I wanted to know at which biaxial strain in the (001) plane the maximum atomic spin moment of Mn2FeNi9 (Cmmm) reaches 3.165 μB, within 0.005 μB. I answered this with calculations using PBEsol in VASP 6.6.1. The answer has to come from runs at -2, -1, 0, +1 and +2 %, as I cannot run at any other setting.

I started at -2 %, which gives 3.118 μB. The first run was at an extreme setting and gave a value that was too low. Only settings on one side of it remain, so I continued with 0 %, which gives 3.168 μB. I accepted this value, since it lies within the tolerance, and made no further runs.